**Locating a desired formation energy among crystals of space group Imm2**

Among 13 crystals of space group Imm2, one with a formation energy of −0.415 eV/atom, within 0.090 eV/atom, was searched for by calculating candidates one by one with PBE in VASP. As a starting point, the following table gives the mean nearest-neighbour distance of each candidate from earlier calculations.

| candidate | mean nearest-neighbour distance (Å) |
|---|---|
| TiTa2MoO8 | 2.01 |
| NbCrO4 | 1.88 |
| Si5Sn | 2.40 |
| BiSbTe2Se | 3.07 |
| Na2LiAg2F5 | 2.28 |
| YAlGaN3 | 2.10 |
| Cd7Te2Se2S3 | 2.64 |
| TiNbVN3 | 2.10 |
| Cd2HgSe2S | 2.61 |
| ScAlBi2O6 | 2.05 |
| TiNbCrN3 | 2.09 |
| TiNbMoN3 | 2.12 |
| SiGe8C | 2.36 |

Among crystals of space group Imm2, a larger mean nearest-neighbour distance has mostly gone with a higher formation energy in earlier results. The search was guided by this relation. For BiSbTe2Se, the first candidate, the calculated formation energy is −0.035 eV/atom. Next, Cd2HgSe2S was chosen for its smaller mean nearest-neighbour distance of 2.61 Å, since the previous value was too high. It yields −0.466 eV/atom. Accordingly, this is the crystal being sought, found after two runs.